The target is a minimum optical phonon frequency of 82.8 cm⁻¹ ± 0.5 cm⁻¹ for MgSiAs2 (I-42d). The biaxial strain in the (001) plane is varied, and each setting is evaluated with r2SCAN in the unnamed plane-wave code. Only the settings -3, -1.5, 0, +1.5 and +3 % can be used for the runs.

Starting at 0 % gave 85.8 cm⁻¹.
A value above the target was obtained, and one run alone gives no direction, so -3 % was tried next, with the result 79.7 cm⁻¹.
Joining the last two results by a straight line puts the target at roughly -1.5 %. At -1.5 %, the nearest available setting, the result was 83.1 cm⁻¹.
With this result inside the tolerance, the search was concluded after three runs.